For WMo2S6 (single layer), the biaxial strain in its plane is sought at which the electron affinity comes to 3.735 eV, with a tolerance of 0.020 eV. Each run uses HSE06@PBE as implemented in GPAW. The calculations used structures previously relaxed with PBEsol. The available runs are restricted to the settings 0, +0.8, +1.6 and +2.4 %.

A first calculation at 0 % gives 3.594 eV. Because the initial run was made at the extreme setting and its value was too low, the search could continue in one direction only. At +0.8 % the value is 3.733 eV. With this result the target of 3.735 eV is met within the tolerance, and the search ends.